### Matching a wanted mean nearest-neighbour distance within crystals of space group P-3m1

Which of 11 crystals of space group P-3m1 has a mean nearest-neighbour distance of 2.1195 Å, within 0.0400 Å? The mean nearest-neighbour distance is calculated with PBE in VASP 6.6.1, one candidate at a time.

Already known for all candidates is the mean atomic mass:

| candidate | mean atomic mass (u) |
|---|---|
| GePb2 | 162 |
| CeCuSnH | 81 |
| Sn3Te2S | 107 |
| Si3Sn | 51 |
| NbAlN2 | 37 |
| YSc2F9 | 29 |
| SrMg2FeH8 | 17 |
| Ag3Bi2SbO6 | 80 |
| Ca2PbBr6 | 85 |
| MnCrTe2 | 91 |
| CaMg2Bi2 | 101 |

Earlier results for crystals of space group P-3m1 show that a higher mean atomic mass mostly goes with a larger mean nearest-neighbour distance. This guides the choice among the candidates.

1. Starting with SrMg2FeH8 gives 1.7759 Å.
2. To bring the value up, Si3Sn with a higher mean atomic mass (51 u) is calculated next: 2.4342 Å.
3. By a straight line through the last two results, the target lies at a mean atomic mass of about 35 u. NbAlN2 (37 u) is nearest and yields 2.0974 Å.

The result is within the tolerance, and this crystal is the one sought.